Among 9 crystals that contain niobium, one is to be found whose effective electron mass equals 0.308 mₑ within a tolerance of 0.030 mₑ. The candidates are calculated one after another, with r2SCAN in GPAW. The table below lists the minimum direct gap of the candidates, taken from earlier calculations.

```
candidate         structure  minimum direct gap (eV)
LaNbPb2O6              Pmm2                     2.35
NbCu3S2O2              Cmm2                     1.85
Ba2ScNbO6            P4/mmm                     1.07
Ba3MgNb2O9            P-3m1                     3.47
Na3Ta2NbB2O12          Amm2                     2.85
NbPb2BiO6              Amm2                     2.16
Sc2TaNbO8                P2                     4.17
ScNb2AlO8                Cm                     4.13
NbFeP          half-Heusler                     1.45
```

Among crystals that contain niobium, a larger minimum direct gap has mostly been found to go with a larger effective electron mass. The choice of candidates is guided accordingly. The first candidate chosen is NbCu3S2O2. Its effective electron mass is calculated as 0.461 mₑ. A value above the target calls for a crystal with a smaller minimum direct gap. The choice falls on NbFeP (1.45 eV), which yields 0.293 mₑ. This result is within the tolerance of the target, so the search among the crystals is complete.